Calculations with PBEsol in VASP 6.6.1 serve to locate the biaxial strain in the (0001) plane at which Na2HCl (R-3m) reaches a band gap of 3.75 eV, within 0.01 eV. The available settings were limited to 0, +1, +2 and +3 %.

With the setting at 0 %, the first result is 3.88 eV. Starting at the edge of the range produced a result that was too high. The search therefore continues on the one remaining side with +2 %, for which the calculation gives 3.79 eV. From a linear estimate through the last two runs, the target lies near +2.9 %, so the next run is at +3 %, the closest setting available. It gives 3.75 eV. This is within the tolerance, and the search ends after three runs.